Which of 14 crystals that contain carbon reaches a density of 8.8 g/cm³, within 0.4 g/cm³? To answer this, the density is computed with PBEsol in VASP for one candidate at a time.

The table below gives the mean atomic mass of each candidate, which is available before the search begins.

```
candidate  structure  mean atomic mass (u)
GeC             P3m1                  42.3
CaP2C           R-3m                  28.5
Si5Ge2C        P-42m                  37.2
CO2           P2_1/c                  14.7
TiTaVC3         P3m1                  52.6
SmB5C           P4mm                  30.9
RbBC7           Amm2                  20.0
RuWCN         P6_3mc                  77.7
SiC3O8            C2                  16.0
Hf2TaW2C5       C2/m                  96.6
Nb2Cr2C3      I4/mmm                  46.5
CaMgC2N4        C2/m                  18.1
BeAl2C2        P-3m1                  17.4
GePb3C2       Cmc2_1                 119.7
```

The choice is guided by earlier results for crystals that contain carbon, where the density is mostly higher when the mean atomic mass is higher.

For SiC3O8, the first crystal calculated, the density is 3.1 g/cm³.

The result falls short of the target, so the search moves to TiTaVC3, whose mean atomic mass of 52.6 u is higher. It gives 8.8 g/cm³.

With this value the crystal meets the requirement, and no further candidates need to be calculated.